How we set the minimum direct gap of SrHfAl2O6 (R32) by changing the pressure

The question was at which pressure the minimum direct gap of SrHfAl2O6 (R32) would reach 3.726 eV, within 0.004 eV, and we answered it with RPBE calculations in VASP. Only the settings 0, 1.5, 3 and 4.5 GPa are admissible for the calculations.

Our first try was at 0 GPa, which came out at 3.669 eV. That first run, at the outermost setting, gave a value that was too low. Nothing lay past it, so we went the other way to 3 GPa, and the result was 3.728 eV. With 3.728 eV at 3 GPa, the target was met. That took two runs in total.